Among 11 crystals of space group I-4m2 that contain arsenic, the one with a lattice parameter a of 3.979 Å, within 0.040 Å, was sought by calculating one candidate after another with LDA in Quantum ESPRESSO 7.5. The candidates are listed below together with their mean atomic mass, known in advance.

```
candidate  mean atomic mass (u)
Al2BAsN2                  27.95
Ga3As2P                   65.00
Al2BAs3                   48.26
AlB2As3                   45.56
B3AsP2                    28.22
GaIn2As3                  87.35
Al2InAsN2                 45.29
Al3As2P                   43.63
AlGa2As3                  65.20
AlIn2As3                  80.23
Ga3SbAs2                  80.13
```

Earlier results for crystals of space group I-4m2 that contain arsenic show that those with a higher mean atomic mass mostly have a larger lattice parameter a, and this guided the choice of candidates.

Ga3SbAs2 is taken first, and its lattice parameter a comes to 4.080 Å.

To bring the value down, the search moves to a lower mean atomic mass and takes AlGa2As3 (65.20 u), which gives 3.978 Å.

That matches 3.979 Å within the tolerance, so this crystal is the one being looked for.